For ZnSiN2 (Pna2_1), the biaxial strain in the (001) plane is varied until the minimum direct gap reaches 4.223 eV within 0.005 eV. All runs use r2SCAN in GPAW 26.7.0. The workflow accepts -0.5, 0, +0.5 and +1 % as settings and no others.

A first calculation at +0.5 % gives 4.185 eV. With one result too low and no direction known, the next run goes to 0 %. It gives 4.214 eV. Not far enough yet, so the search continues in the same direction to -0.5 %, which gives 4.239 eV. Between -0.5 % and 0 % the result passes the target of 4.223 eV, but both values stay outside the tolerance and no further setting is available. The best result is 4.214 eV, at 0 %. A straight line through the two results reaches the target at about -0.18 %.

The complete sequence of runs, as performed, is given in the table that follows.

```json
[
  {"strain (%)": 0.5, "minimum direct gap (eV)": 4.185},
  {"strain (%)": 0, "minimum direct gap (eV)": 4.214},
  {"strain (%)": -0.5, "minimum direct gap (eV)": 4.239}
]
```